# Search over pressure for a chosen density in Si2GeSnO8 (Imm2)

Question: at which pressure does the density of Si2GeSnO8 (Imm2) reach 5.652 g/cm³, within 0.020 g/cm³? Answered by calculations with PBEsol in GPAW. Available settings for the runs: 0, 5, 10 and 15 GPa. No other values can be run.

The first calculation, at 0 GPa, yields 5.543 g/cm³. Value too low at this point. Because pressure raises the density, the correction points toward 5 GPa. Run at 5 GPa: 5.656 g/cm³. The target was 5.652 g/cm³, and this result is within tolerance. Done. The interpolated setting for exactly 5.652 g/cm³ is about 4.82 GPa.